To find, among 11 crystals that contain mercury, the one with a density of 8.10 g/cm³, within 0.06 g/cm³, I calculated the candidates one by one using Stillinger-Weber in LAMMPS.

The mean atomic mass, which did not need calculating, is given for each candidate in the table below.

| candidate | structure | mean atomic mass (u) |
|---|---|---|
| CdHg2Se3 | Cmc2_1 | 125.08 |
| Cd3HgTe2Se2 | P3m1 | 118.87 |
| HgTe | zinc blende | 164.09 |
| ZnHg3Se2S2 | P3m1 | 111.15 |
| Cd3HgSe2S2 | P3m1 | 94.99 |
| HgCdSe2 | Pmn2_1 | 117.74 |
| ZnCdHgSe3 | C222_1 | 102.55 |
| Hg5TeSeS3 | Imm2 | 130.57 |
| CdHg3Te4 | P-43m | 153.07 |
| Zn2CdHg3Se3S3 | P31m | 98.17 |
| Zn3Hg2TeSe2S2 | Pm | 94.70 |

Among crystals that contain mercury, a higher mean atomic mass has mostly gone with a higher density in earlier results, which helped decide which candidate to try.

I started with ZnHg3Se2S2, whose density came out at 7.34 g/cm³. This was too low, which called for a higher mean atomic mass. I chose Hg5TeSeS3 at 130.57 u, and the result was 7.96 g/cm³. That is too low, so next I took a crystal with a higher mean atomic mass: CdHg3Te4, whose mean atomic mass is 153.07 u. It gave 7.53 g/cm³. CdHg3Te4 did not behave as the rule of thumb suggested and moved the result away from the target. Evidently the mean atomic mass is not the whole story, and I kept going. To bring the value up, the next candidate needed a higher mean atomic mass, so I took HgTe (164.09 u), which gave 8.09 g/cm³. This time the result was 8.09 g/cm³ for HgTe, close enough to 8.10 g/cm³, and four runs had been enough.